For Nb2CO (Imm2), we look for the share of C replaced by Si at which the lattice parameter c comes to 10.463 Å, allowing 0.040 Å either way. We use r2SCAN in the unnamed plane-wave code for each calculation. For this question, the runs are limited to 0, 33.3, 66.7 and 100 %. Other settings cannot be computed here.

For a start, we try 33.3 %, which gives 10.568 Å. The result is too high, but a single run does not show which way to move. A second run at 100 % gives 11.590 Å. Since the value moved away from the target, the next run is at 0 % instead, on the other side. It gives 10.368 Å. No setting hits the target of 10.463 Å. It falls between the results for 0 % and 33.3 %, which sit next to each other, yet both miss by more than the tolerance. The nearest result comes from 0 %: 10.368 Å. Drawing a straight line between the two gives an estimate of about 16 %.